Task: among 10 crystals that contain aluminium, find one with a minimum direct gap of 4.9 eV, within 0.1 eV. Method: SCAN. Program: GPAW. One candidate per run. Table: mean nearest-neighbour distance for each candidate, from earlier calculations.

| candidate | mean nearest-neighbour distance (Å) |
|---|---|
| AlP (wurtzite) | 2.37 |
| AlSb (zinc blende) | 2.66 |
| AlAs (wurtzite) | 2.46 |
| Al2AsP (P3m1) | 2.39 |
| Al2GaInSb4 (Cm) | 2.67 |
| Al2Ga2AsP3 (Amm2) | 2.38 |
| AlGa5As4P2 (Pmm2) | 2.42 |
| AlCuO2 (P6_3/mmc) | 1.88 |
| AlN (wurtzite) | 1.89 |
| AlGa2AsP2 (P3m1) | 2.38 |

Earlier data on crystals that contain aluminium: mean nearest-neighbour distance and minimum direct gap mostly move in opposite directions. So a larger mean nearest-neighbour distance points to a smaller minimum direct gap. This guides the selection.

1. The search starts with AlP. Result: 2.9 eV.
2. Too low. So the next candidate has a smaller mean nearest-neighbour distance. This is AlN, at 1.89 Å. Result: 4.9 eV.

This crystal meets the target. The search is complete.